The task is to find the strain along [010] under uniaxial stress at which the transverse strain of Ag3Sn (Pmmn) reaches -0.3 %, within 0.1 %. We answer this with PET-MAD-S 1.6 calculations in UPET. The available settings are -1.5, -0.75, +0.75 and +1.5 %. Nothing in between can be computed.

The first run, at -1.5 %, gives 0.6 %.

We know that a crystal that is stretched in one direction usually shrinks across it. With the current value too high, that points towards -0.75 %, and the run there gives 0.3 %.

The linear estimate from the last two runs is about +0.75 %. At +0.75 %, the nearest available setting, we get -0.3 %.

The result lies within the tolerance, which completes the search.